What biaxial strain in the (11-20) plane gives NbVCN (P3m1) the wanted mean nearest-neighbour distance

I want the biaxial strain in the (11-20) plane at which NbVCN (P3m1) has a mean nearest-neighbour distance of 2.140 Å, to within 0.002 Å. The runs are PET-OMat-S calculations in UPET 0.3.1. Runs are possible at -1.5, 0, +1.5 and +3 % only, so I have to work with those points.

I start at 0 %, which gives 2.127 Å. The last result is too low, and stretching a crystal usually moves its atoms apart. I therefore chose +1.5 % as the next setting. Result: 2.134 Å. Taking the last two points as a straight line puts the target at roughly +2.8 %, so I go to +3 %, the nearest setting. It gives 2.141 Å. That is inside the tolerance, and I need no further runs.

I list the runs above again in the table, in the order in which they were made.

| strain (%) | mean nearest-neighbour distance (Å) |
|---|---|
| 0 | 2.127 |
| 1.5 | 2.134 |
| 3 | 2.141 |